This problem asks for the pressure that brings the density of CoSi (P2_13) to 6.92 g/cm³, within 0.01 g/cm³. Each run is a PET-OMAD-S calculation in UPET. Only the settings 0, 1.5, 3 and 4.5 GPa are available for the runs.

At 3 GPa, the first calculation yields 6.95 g/cm³.
The result so far is too high, and since pressure raises the density, the setting 1.5 GPa is the appropriate next step. It gives 6.90 g/cm³.
Neither 1.5 GPa nor 3 GPa gives a result within the tolerance, although the target of 6.92 g/cm³ lies between them and they are neighbours among the available settings. The nearer one is 1.5 GPa, with 6.90 g/cm³. By linear interpolation, the target would be reached at about 2.1 GPa.